At what thickness of a film with (11-20) faces does the mean nearest-neighbour distance of HfMoN2 (P-6m2) come to 2.051 Å, within 0.004 Å? The runs below, done with SevenNet-l3i5 in SevenNet 0.13.0, answer this. Keep in mind that we can run it at 4.5, 6, 7.4 and 8.9 Å, and at no other setting.

Starting at 8.9 Å, the result was 2.119 Å. Next comes 6 Å, with a result of 2.082 Å. The reason for this choice is that the first run, at an end of the available settings, gave a value that was too high, which leaves only one side open. That is an improvement, but not yet enough, so the next setting was 4.5 Å, further in the same direction. It gave 2.049 Å. That meets the target within the tolerance, so there was no need to go further. In all, the search used three runs.

For reference, this is the full list of runs, in the same order as they were carried out.

```
thickness (Å)  mean nearest-neighbour distance (Å)
8.9                                          2.119
6                                            2.082
4.5                                          2.049
```